The 13 candidates are crystals that contain germanium, and the aim is a maximum zone-centre phonon frequency without LO shift of 896.8 cm⁻¹ within 20.0 cm⁻¹. Calculations use GFN1-xTB in tblite, one candidate per run.

Listed below is the mean atomic mass of each candidate, known beforehand.

| candidate | mean atomic mass (u) |
|---|---|
| Ge9Sn (Imm2) | 77 |
| Si4GeSn (P3m1) | 51 |
| Si3GeSnC3 (Pmm2) | 39 |
| HfSi5Ge2C4 (Pmm2) | 43 |
| Si5Ge7 (P3) | 54 |
| Ge5Sn3 (P-43m) | 90 |
| Si4GeSn3 (Cm) | 68 |
| Si6Ge7Sn2C (P3m1) | 58 |
| Ge11C (P3m1) | 68 |
| Ge4Sn5Pb (R3m) | 109 |
| Si5Ge3C4 (P3m1) | 34 |
| Ge8Sn3C (Pm) | 79 |
| Si5GeSn2 (R3m) | 56 |

Previous results for crystals that contain germanium indicate that a higher mean atomic mass mostly comes with a lower maximum zone-centre phonon frequency without LO shift. Candidates were chosen with this in mind.

1. The search starts with Si5GeSn2, for which a maximum zone-centre phonon frequency without LO shift of 496.2 cm⁻¹ is obtained.
2. Since the last value falls short of the target, a candidate with a lower mean atomic mass is chosen. Si5Ge3C4 (34 u) gives 905.0 cm⁻¹.

Si5Ge3C4 meets the target of 896.8 cm⁻¹ with 905.0 cm⁻¹, after two runs.